## On the share of Ge replaced by Zr required for a given mean nearest-neighbour distance in Si3Ge3N8 (R-3m)

The question addressed here is what share of Ge replaced by Zr gives Si3Ge3N8 (R-3m) a mean nearest-neighbour distance of 1.845 Å, allowing a deviation of 0.003 Å. It is answered by calculations with MACE-MPA-0 in MACE. The available settings are limited to 0, 33.3, 66.7 and 100 %.

The value obtained at 66.7 %, the starting point, is 1.888 Å. As the value exceeds the target and the direction is not yet known, the next run is placed at 100 %. It gives 1.902 Å. Since the last change was in the wrong direction, 0 % is tried instead and yields 1.844 Å. This result is close enough to the target, within the stated tolerance, and the search ends at this point.

The following table gives all runs described above, in the order in which they were made.

```
share replaced (%)	mean nearest-neighbour distance (Å)
66.7	1.888
100	1.902
0	1.844
```